Here the question is which of 9 crystals that contain boron gives a band gap of 1.3 eV. A deviation of 0.1 eV is allowed. The band gap is calculated candidate by candidate, using rMS-RPBEl in VASP.

Earlier calculations give the formation energy of each candidate. The table lists them.

| candidate | structure | formation energy (eV/atom) |
|---|---|---|
| LiAgB2S4 | I-4 | -0.47 |
| AlBN2 | P3m1 | -0.82 |
| LiBS2 | I-42d | -0.78 |
| In2BP3 | Imm2 | -0.06 |
| InBN2 | P3m1 | 0.34 |
| Ga3InBBi5 | R3m | 0.26 |
| Ga2BP3 | Imm2 | -0.29 |
| AgBS2 | I-42d | -0.16 |
| Ga3InBSb5 | R3m | 0.09 |

For crystals that contain boron, earlier results link two properties. When the formation energy is higher, the band gap is mostly smaller. The search follows this trend. Start with LiAgB2S4. The calculation gives 2.3 eV. Too high. The next candidate needs a higher formation energy. That is AgBS2, at -0.16 eV/atom. Its result is 2.3 eV. The value is too high. The next crystal, Ga3InBSb5, has a higher formation energy: 0.09 eV/atom. It gives 0.0 eV. Draw a straight line through the last two results. It reaches the target near a formation energy of -0.05 eV/atom. The closest remaining candidate is In2BP3, with -0.06 eV/atom. Its result is 0.6 eV. The search ends here without a match. The results so far and the guiding rule place the wanted formation energy between -0.16 eV/atom and -0.06 eV/atom. No untried candidate falls in that range. The closest result came from In2BP3, with 0.6 eV.